A search was made for the share of Zn replaced by Mg that brought the volume per atom of Zn4Cd4Te5Se3 (Pm) to 31.7 Å³, within 0.1 Å³, using calculations with r2SCAN in VASP 6.6.1. No settings other than 0, 25, 50, 75 and 100 % could be used for the runs.

Starting at 75 %, the calculation gave a value of 31.1 Å³.
Being too low, the result called for a second run, since one run alone did not indicate the direction. At 50 %, the value was 30.5 Å³.
A linear estimate from the last two runs placed the target near 100 %. The run was made at the closest available setting, 100 %, and gave 31.7 Å³.
This value satisfied the tolerance set for the target, and the search finished after three runs in total.

The runs described above are listed below in the order in which they were made.

| share replaced (%) | volume per atom (Å³) |
|---|---|
| 75 | 31.1 |
| 50 | 30.5 |
| 100 | 31.7 |